Search over biaxial strain in the (0001) plane for the Fermi velocity of ZnAl (R-3m)

The aim is the biaxial strain in the (0001) plane at which ZnAl (R-3m) has a Fermi velocity of 14.383 ×10⁵ m/s, within 0.010 ×10⁵ m/s. Runs with PBE+D3 in CP2K 2026.2 are used to find it. Runs are available only at 0, +1, +2 and +3 %.

At 0 %, the first result is 14.663 ×10⁵ m/s. With the extreme setting, the first result was too high. The search therefore continued on the one remaining side with +2 %, which gave 14.474 ×10⁵ m/s. A linear estimate points to roughly +3.0 %, so the next run is at the nearest setting, +3 %. It gives 14.377 ×10⁵ m/s. The target of 14.383 ×10⁵ m/s is met within the tolerance, and the search is complete.